Among 12 crystals that contain niobium, which one has a maximum zone-centre phonon frequency without LO shift close to 619.0 cm⁻¹? We accept anything within 30.0 cm⁻¹. Each run is a MACE-MPA-0 calculation in MACE. From earlier calculations, we already know the mean nearest-neighbour distance of each candidate. Here they are.

| candidate | structure | mean nearest-neighbour distance (Å) |
|---|---|---|
| Nb6InPb | Pm-3 | 2.743 |
| NbSiO4 | P2 | 1.706 |
| HfNbSi2O8 | I-4m2 | 1.723 |
| LuNbO4 | P-4m2 | 2.108 |
| NbW2Mo2 | C2/m | 2.740 |
| Y2HfNbO7 | Cm | 2.081 |
| HfNbO4 | P-4m2 | 2.059 |
| TaNb7C8 | Fmm2 | 2.277 |
| TiNbAl6 | C2/m | 2.675 |
| NbMoB4 | Pmmm | 1.998 |
| HfNbSi2Ge2 | C2 | 2.659 |
| NbMo7 | C2/m | 2.739 |

Here is a rule of thumb for crystals that contain niobium. When the mean nearest-neighbour distance is larger, the maximum zone-centre phonon frequency without LO shift is mostly lower. Earlier results support this, and we use it to choose.

The search begins with HfNbSi2O8. Its maximum zone-centre phonon frequency without LO shift is 955.5 cm⁻¹. The value is above the target. Next comes a crystal with a larger mean nearest-neighbour distance: LuNbO4, at 2.108 Å. Its result is 628.6 cm⁻¹. That result falls inside the tolerance. The search ends here with this crystal, after two runs.